Among 12 crystals that contain niobium, find one with a transverse speed of sound of 3.502 km/s to within 0.100 km/s. Each candidate needs its own PET-OMAD-S calculation in UPET.

Earlier calculations give the volume per atom of each candidate. They are listed below.

```
candidate,structure,volume per atom (Å³)
Nb2W3,Fmmm,16.383
NbMo,Cmmm,16.313
TiNbAl6,C2/m,15.627
ScNbSi2Te8,Cm,26.956
LaYNb2O8,C2,12.967
NbVC2,Fd-3m,9.898
TiNbMo2,F-43m,15.768
Nb6C5N,P-31m,10.851
ScNbO4,P2/c,11.512
HfTi2NbSi8,Pm,14.573
TaNb3P4,C2,15.540
TaNbRu2,P4/mmm,15.557
```

For crystals that contain niobium, earlier results link volume per atom and transverse speed of sound. Where the volume per atom is larger, the transverse speed of sound is mostly lower. That steers the search.

Our first choice is Nb2W3. The calculation gives 2.283 km/s. A smaller volume per atom should bring the value up. So we try ScNbO4, at 11.512 Å³. The result is 3.538 km/s. So this crystal is the one sought. We stop here.